## Adjustment of pressure to reach a set lattice parameter a for Zn2HgTe2Se (P3m1)

The aim was to find the pressure at which the lattice parameter a of Zn2HgTe2Se (P3m1) reached 4.2013 Å, within 0.0060 Å. This was determined by calculations with Stillinger-Weber in LAMMPS 22 Jul 2025. Only the settings 0, 2, 4 and 6 GPa were open to calculation.

Starting at 0 GPa, the calculation returned 4.2541 Å. It was known that pressure usually shortens the lattice parameters. As the value was too high, 2 GPa was chosen next, and it gave 4.2047 Å. This lay within the tolerance, and no further settings were tried.